This search looks for a crystal with a shear modulus of 197 GPa, within 2 GPa, among 11 crystals that contain tin. Each candidate in turn gets an LAK calculation in VASP.

Earlier calculations provide the following values of the volume per atom for the candidates.

| candidate | volume per atom (Å³) |
|---|---|
| SnC (zinc blende) | 16.583 |
| MgSnO3 (cubic perovskite) | 12.770 |
| SnC7 (P-43m) | 8.286 |
| SrSnO3 (cubic perovskite) | 13.582 |
| CaSnO3 (cubic perovskite) | 13.109 |
| Si3Sn (P-4m2) | 24.049 |
| BaSnO3 (cubic perovskite) | 14.464 |
| BaSn2PbO6 (Fm-3m) | 14.116 |
| SiSn (zinc blende) | 28.377 |
| ZrSnO3 (cubic perovskite) | 14.708 |
| SnPbO3 (cubic perovskite) | 13.766 |

Among crystals that contain tin, a larger volume per atom mostly goes with a lower shear modulus, according to earlier results. The search uses this to choose among the candidates.

The search begins with BaSn2PbO6. Its shear modulus comes out at 101 GPa. Too low, so we turn to SnC7, whose volume per atom of 8.286 Å³ is smaller. It gives 198 GPa. That identifies the crystal in question, which ends the search after two runs.